At which strain along [0001] under uniaxial stress does the minimum direct gap of Cu6Hg3As4S12 (R3) come to 0.35 eV, within 0.01 eV? I settle this with PBE calculations in VASP. All structures used here had first been relaxed with PBEsol. I can run the calculations only at the following settings: -1.5, 0, +1.5 and +3 %.

My first calculation is at 0 %, with a result of 0.43 eV. The value is too high, but I do not yet know the direction. At +3 %, I obtain 0.35 eV. With 0.35 eV at +3 %, the target of 0.35 eV is met. I needed two runs.